Which of 16 crystals that contain manganese has a Fermi velocity of 5.017 ×10⁵ m/s, within 0.200 ×10⁵ m/s? Each candidate is calculated in turn. The calculations use PW91 in FLEUR. Relaxation of the structures was done first, with PBEsol. Each candidate's mean atomic mass is given in the following table.

| candidate | mean atomic mass (u) |
|---|---|
| MnAu3 (Cmmm) | 161.46 |
| MnAg3 (Cmmm) | 94.64 |
| MnGaAgPt (F-43m) | 106.90 |
| MnFe2Co (Immm) | 56.39 |
| Mn2ZnAl (P4/mmm) | 50.56 |
| MnMo (Cmmm) | 75.44 |
| MnFe3 (Pmm2) | 55.62 |
| MnCo3 (P4/mmm) | 57.93 |
| NbMnAs2 (P-3m1) | 74.42 |
| NbMn (Cmmm) | 73.92 |
| MnCo2 (P-3m1) | 57.60 |
| MgMnBi (half-Heusler) | 96.07 |
| MnAlAgPt (F-43m) | 96.22 |
| MnCu3 (Cmmm) | 61.39 |
| MnFeCo (Fmm2) | 56.57 |
| TaMnH (Amm2) | 78.97 |

Earlier results cover crystals that contain manganese. In them, a higher Fermi velocity usually accompanies a higher mean atomic mass. That trend guides which candidate comes next.

1. The first candidate is MnAlAgPt. Its Fermi velocity comes out at 6.341 ×10⁵ m/s.
2. The result is above the target. So a crystal with a lower mean atomic mass comes next: NbMn, at 73.92 u. It yields 3.936 ×10⁵ m/s.
3. Drawn straight through the last two results, the line meets the target near 83.94 u in mean atomic mass. TaMnH comes nearest of the rest, at 78.97 u. The value is 4.921 ×10⁵ m/s.

That is the crystal looked for. No further candidates are needed.